Using VASP 6.6.1 at the vdW-DF-cx level, we searched for the biaxial strain in the (001) plane giving InNi2Sn (Heusler) a volume per atom of 15.109 Å³, within 0.020 Å³. The settings open to us are limited to -2, -1, 0, +1 and +2 %.

The first run, at +2 %, gives 15.493 Å³.

Stretching a crystal usually gives it more volume, as is well established. With the value too high, the search moves to +1 % and obtains 15.387 Å³.

Linearly, the target should lie near -1.6 %. The closest setting available is -2 %, and it gives 15.098 Å³.

That falls within the tolerance, which ends the search after three runs.